In this exercise we ask at which biaxial strain in the (110) plane the mean nearest-neighbour distance of InAs (zinc blende) reaches 2.6802 Å, within 0.0010 Å. We answer it with AM05 calculations in SIESTA. The available settings are limited to 0, +1, +2 and +3 %.

We start at 0 %. The result is 2.6589 Å. So far the result is too low. Here it helps that stretching a crystal usually moves its atoms apart. Following that, we move to +2 %, which gives 2.6725 Å.

Using a linear estimate through the last two points gives about +3.1 %. The nearest setting is +3 %, and there the value is 2.6802 Å. The result falls within the tolerance, so the search is finished after three runs.